Screening crystals that contain arsenic for a desired volume per atom

The question considered here is which of 12 crystals that contain arsenic reaches a volume per atom of 15.5 Å³ to within 0.7 Å³. Calculations in MACE 0.3.16 with MACE-MPA-0 address it, candidate by candidate. Values of the mean atomic mass, available beforehand for every candidate, are collected in the table below.

```
candidate      structure  mean atomic mass (u)
InCuAsCl             R3m                    72
NiSiAs      half-Heusler                    54
BaInAuAs2           P3m1                   120
BAs                 R-3m                    43
Ga5Sb4As           I-4m2                    91
In3SbAs2          Cmc2_1                   103
GeAs              P4/mmm                    74
ScIr6AsP3            P-6                   124
Sr2TlAsCl2         P-6m2                    88
LaLuTaAsO8            Cm                    58
CaCo2As2          I4/mmm                    62
Al4SbAs3            Amm2                    57
```

Earlier results for crystals that contain arsenic show that those with a higher mean atomic mass mostly also have a larger volume per atom. This tendency guides the choice of candidates here. The first candidate is In3SbAs2, with a volume per atom of 31.7 Å³. The result is above the target, which points to a crystal with a lower mean atomic mass. For BAs, with a mean atomic mass of 43 u, the value obtained is 13.7 Å³. Linear estimation from the two latest results indicates a mean atomic mass of about 49 u. Of those remaining, NiSiAs (54 u) is the nearest, and it gives 15.4 Å³. With this result, the crystal sought has been found, the target of 15.5 Å³ having been met after three runs.